Sought: the strain along [110] under uniaxial stress at which Zr2SiGeO8 (I-4) has a transverse strain of -0.440 %, within 0.080 %. Calculations with PBE in VASP. The available settings are limited to -2.4, -1.2, +1.2 and +2.4 %.

First run at -1.2 % gives 0.391 %.

The result is too high, and a crystal that is stretched in one direction usually shrinks across it. The search therefore continues with +1.2 %, giving -0.391 %.

That matches -0.440 % within tolerance, and the search stops here, after two runs.